At which share of Na replaced by Rb does NaBr (rock salt) reach a Poisson's ratio of 0.2819, within 0.0020? This is answered with PBEsol calculations in Quantum ESPRESSO 7.5. Only the settings 0, 25, 75 and 100 % are available for calculation.

The search starts at 25 %, which gives 0.2781. The value lies too low. To find which way to go, the next run is at 100 %, and it gives 0.2861. A straight line through the last two runs reaches the target at about 61 %. The nearest available setting is 75 %, which gives 0.2860. The settings 25 % and 75 % are neighbours among those available. The target of 0.2819 lies between their results. Neither result is within the tolerance. The closer one comes from 25 %, with 0.2781. A straight line between the two results reaches the target at about 49 %.